Our question concerns CdHgS2 (Pna2_1): which thickness of a film with (100) faces yields an electron affinity of 4.758 eV within 0.040 eV? We proceed by running sX-LDA calculations in VASP 6.6.1. Before these calculations, the structures were relaxed using HSE06, which is not the method used for the values here. Calculations are available only at 3.6, 7.2, 10.8 and 14.3 Å, so the answer has to be one of these settings.

The search opens with a run at 14.3 Å, which gives 4.892 eV. Too high at the outermost setting: the remaining candidates all lie on one side. Moving to 7.2 Å, we obtain 4.592 eV. The target lies between the results at 7.2 Å and 14.3 Å, so the next run is at 10.8 Å, between the two. It gives 4.763 eV. This lies within the tolerance, so 4.758 eV counts as reached after three runs in total.